A search of crystals of two elements by minimum direct gap

Which of 12 crystals of two elements has a minimum direct gap of 1.623 eV, within 0.100 eV? To find out, I calculated the minimum direct gap for one candidate at a time. I used LDA in CP2K. The structures used here come from an earlier relaxation with rev-vdW-DF2.

For all candidates, the mean atomic mass is already available. The following table lists it.

| candidate | mean atomic mass (u) |
|---|---|
| BN (P6_3/mmc) | 12.4 |
| GeO (Cmc2_1) | 44.3 |
| MoTe2 (P6_3/mmc) | 117.0 |
| Tl4O3 (P2_1/m) | 123.6 |
| SnO (Cmce) | 67.4 |
| BN (P-6m2) | 12.4 |
| MgBr2 (CdI2 type) | 61.4 |
| SnSe (Pnma) | 98.8 |
| MoO3 (Pnma) | 36.0 |
| MoTe2 (R3m) | 117.0 |
| Y2Se3 (Pnma) | 82.9 |
| PbO (Cmce) | 111.6 |

Among crystals of two elements, a higher mean atomic mass mostly goes with a smaller minimum direct gap. This is known from earlier results. It helps us choose the next candidate.

1. The first crystal to be calculated is MoTe2 (P6_3/mmc). It gives 1.034 eV.
2. The value lies below the target. A crystal with a lower mean atomic mass is therefore next. This is SnSe, at 98.8 u. The result is 0.605 eV.
3. The rule of thumb did not work for SnSe. Its result moved away from the target. Clearly, the mean atomic mass is not the only factor. The search goes on. Since the value is too low, the search moves to a lower mean atomic mass. The next candidate is SnO, with 67.4 u. It gives 1.536 eV.

The result lies within the tolerance. This crystal is the answer, found after three runs.